### Screening crystals with the rock-salt structure by volume per atom

We search among 11 crystals with the rock-salt structure for one with a volume per atom of 21.12 Å³ within 1.00 Å³, computing one candidate at a time with revPBE+D4 in the unnamed plane-wave code. The mean atomic mass is already known for every candidate. The table lists it:

\begin{tabular}{lr}
\hline
candidate & mean atomic mass (u) \\
\hline
TiC & 29.9 \\
FeO & 35.9 \\
MnSe & 67.0 \\
SnSb & 120.2 \\
GeSe & 75.8 \\
BaS & 84.7 \\
PbTe & 167.4 \\
HfC & 95.3 \\
KBr & 59.5 \\
ZrC & 51.6 \\
ScAs & 59.9 \\
\hline
\end{tabular}

The choice follows a trend seen in earlier results for crystals with the rock-salt structure. Those with a higher mean atomic mass mostly also have a larger volume per atom.

We start with TiC. The calculation gives 9.90 Å³. Too low. Next comes MnSe, with a higher mean atomic mass of 67.0 u. We obtain 18.49 Å³. Drawing a straight line through the last two results, we expect the target at a mean atomic mass of about 78.4 u. The nearest candidate left is GeSe (75.8 u), which yields 21.46 Å³. This crystal is the one the search looks for, and the search ends after three runs.